The question for ScAlN2 (P4/mmm) is at which shear strain between [100] and [001] its minimum direct gap reaches 1.084 eV, within 0.008 eV. We answer it with r2SCAN calculations in the unnamed plane-wave code. For this study, runs are limited to 0, +1.5, +3 and +4.5 %, with nothing in between.

Our first run is at 0 %. It comes out at 1.130 eV. Run one was already at the end of the range, and the value was too high. That leaves one direction to go, so the next run used +3 %. Result: 1.031 eV. From the last two runs, a linear estimate lands at about +1.4 %. The closest setting we can use is +1.5 %. Result: 1.089 eV. That result is within the tolerance, which wraps up the search after three runs.